### Which of the films that contain gallium has the wanted electron affinity

Target: an electron affinity of 3.931 eV, within 0.050 eV, among 13 films that contain gallium. Candidates are computed in turn with PBEsol in the unnamed plane-wave code.

Earlier calculations already provide the band gaps of the candidates, shown here:

| candidate | crystal structure | film | band gap (eV) |
|---|---|---|---|
| AlGaAg2As2I2(100) | C2 | 9.2 Å | 0.60 |
| Ga2InP3(10-10) | P6_3mc | 10.2 Å | 1.00 |
| AlGa4InAs6(010) | Cm | 6.1 Å | 0.22 |
| GaN(11-20) | wurtzite | 14.3 Å | 1.82 |
| GaAlSb2(110) | I-42d | 8.7 Å | 0.59 |
| GaBiO3(001) | Pcca | 5.0 Å | 2.26 |
| Ga5AsP4(11-20) | R3m | 3.9 Å | 1.71 |
| AlGa2N3(100) | Imm2 | 6.3 Å | 1.91 |
| Ga10Hg5Te4Se6(010) | – | 9 Å, Te at the surface | 0.54 |
| AlGa2BAs4(11-20) | P3m1 | 3.8 Å | 1.35 |
| Sr2GaSbO6(100) | I4/m | 11.0 Å | 1.08 |
| Al4GaAs5(010) | Cm | 4.0 Å | 1.78 |
| AlGa2InSb4(11-20) | R3m | 8.8 Å | 0.65 |

The choice is guided by earlier results for films that contain gallium: a larger band gap has mostly come with a smaller electron affinity. The search starts with AlGa2InSb4(11-20), which gives 4.003 eV. This is too high. The next candidate should have a larger band gap. Ga2InP3(10-10), at 1.00 eV, gives 4.068 eV. Against the rule of thumb, Ga2InP3(10-10) lands further from the target. The band gap alone does not decide the result, and the search continues. To come down, the next choice is AlGa2BAs4(11-20), whose band gap of 1.35 eV is larger. It gives 3.968 eV. This is the crystal that was wanted, and the search ends.